The question is which of 9 crystals that contain tin has a maximum zone-centre phonon frequency without LO shift of 677.76 cm⁻¹, to within 20.00 cm⁻¹. We answer it with PET-OMat-S calculations in UPET 0.3.1, one candidate at a time. Each candidate's mean atomic mass, known in advance, appears in the table below.

```
candidate	structure	mean atomic mass (u)
Cu3Ag7Pd2Sn4	Pm	102
LaNi2SiSn	I4mm	81
GeSn	wurtzite	96
Sn5Se4S	R-3m	94
NiSnTe2	R-3m	108
CuPdSn2	P-3m1	102
TiSiSnC	Pmm2	52
Zr3Nb3SnSb	R3	99
Sn3P4	P6_3/m	69
```

The choice follows a trend from earlier results for crystals that contain tin: those with a higher mean atomic mass mostly show a lower maximum zone-centre phonon frequency without LO shift. The first candidate, Sn5Se4S, gives 198.68 cm⁻¹. Since the result is too low, the next candidate has a lower mean atomic mass. For TiSiSnC (52 u), we obtain 797.28 cm⁻¹. Since the result is too high, the next candidate has a higher mean atomic mass. For Sn3P4 (69 u), we obtain 355.11 cm⁻¹. Search terminated without result. From the results so far and the search rule, the sought crystal should have a mean atomic mass between 52 u and 69 u. None of the untried candidates falls in this interval. Closest value obtained: 797.28 cm⁻¹, for TiSiSnC.